## Picking out one of the crystals that contain yttrium by its Debye temperature

This search asks which of 13 crystals that contain yttrium reaches a Debye temperature of 307.2 K, within 10.0 K. We use PBEsol in the unnamed plane-wave code and calculate one candidate at a time.

Earlier calculations already give the mean nearest-neighbour distance of each candidate, as listed in the following table.

```json
[
  {"candidate": "YAlO3", "structure": "cubic perovskite", "mean nearest-neighbour distance (Å)": 1.99},
  {"candidate": "YScO3", "structure": "Pmn2_1", "mean nearest-neighbour distance (Å)": 2.16},
  {"candidate": "LuYTa2O8", "structure": "C2", "mean nearest-neighbour distance (Å)": 1.96},
  {"candidate": "YSc3Cu4", "structure": "Im-3m", "mean nearest-neighbour distance (Å)": 2.83},
  {"candidate": "Y2Hf2O7", "structure": "C2/m", "mean nearest-neighbour distance (Å)": 2.01},
  {"candidate": "Li2YSbTe2Se2", "structure": "P2/m", "mean nearest-neighbour distance (Å)": 2.85},
  {"candidate": "YSc2In2N5", "structure": "C2/m", "mean nearest-neighbour distance (Å)": 2.26},
  {"candidate": "YMnAl", "structure": "P4/nmm", "mean nearest-neighbour distance (Å)": 2.67},
  {"candidate": "YMg", "structure": "CsCl type", "mean nearest-neighbour distance (Å)": 3.26},
  {"candidate": "Y5In3O12", "structure": "P1", "mean nearest-neighbour distance (Å)": 2.18},
  {"candidate": "Y2InN3", "structure": "P-3m1", "mean nearest-neighbour distance (Å)": 2.38},
  {"candidate": "LuYO3", "structure": "Cm", "mean nearest-neighbour distance (Å)": 2.19},
  {"candidate": "Y3Sb2S", "structure": "P-3m1", "mean nearest-neighbour distance (Å)": 2.92}
]
```

A useful guide here comes from earlier results for crystals that contain yttrium. In these, a larger mean nearest-neighbour distance is mostly found together with a lower Debye temperature, and we chose candidates accordingly.

First we calculate YMg, which gives 279.5 K. Since we are below the target, we look for a smaller mean nearest-neighbour distance. For Y3Sb2S it is 2.92 Å, and the result is 307.1 K. With this result the crystal meets the requirement, and the search stops.